Calculations with PET-MAD-S 1.6+D3(BJ) in UPET 0.3.1 are used to find the biaxial strain in the (001) plane that gives Ba2SrSn3O9 (P4/mmm) a density of 7.10 g/cm³, with a tolerance of 0.03 g/cm³. Runs are available at -3, -1.5, 0, +1.5 and +3 % and at no intermediate or further settings.

The first calculation is done at +3 % and gives 6.65 g/cm³. So far the result is too low. From physics, stretching a crystal usually lowers its density. Accordingly, 0 % was run next, and it gave 6.95 g/cm³. The straight line through the two most recent results crosses the target at about -1.5 %. At -1.5 %, the nearest setting available, the result is 7.10 g/cm³. This is sufficiently close to the target of 7.10 g/cm³, so the search ends after three runs.

For reference, the runs described above are collected in the table below in the order in which they were made.

```
strain (%),density (g/cm³)
3,6.65
0,6.95
-1.5,7.10
```